This section records a search among 13 crystals of space group C2 for one with a formation energy of −2.778 eV/atom, with a tolerance of 0.100 eV/atom. Candidates are calculated one after another with LDA using VASP.

The following table lists the volume per atom of the candidates, drawn from calculations carried out earlier.

```
candidate,volume per atom (Å³)
ZnBeGe2As2P2,19.251
In2Au2Se3S,24.216
In2Ag2Se3S,25.542
MgGe2SnO7,12.085
TaGaO4,15.345
Ga3AsP2O12,12.539
SiGeSe2S2,23.220
Si2GeO6,12.506
Zn2Si2Sb3As,25.044
LaScTaNbO8,11.885
In2Cu2Se3S,22.566
ScSbTe3,28.407
Si3GeO8,13.876
```

In earlier results for crystals of space group C2, a higher formation energy was mostly found where the volume per atom was larger. This relation, limited to crystals of space group C2, is used to select candidates. The first candidate is In2Ag2Se3S, with a formation energy of −0.388 eV/atom. The result is above the target, which points to a crystal with a smaller volume per atom. Si3GeO8, whose volume per atom is 13.876 Å³, gives −2.826 eV/atom. This crystal matches the target within the tolerance and is the one sought.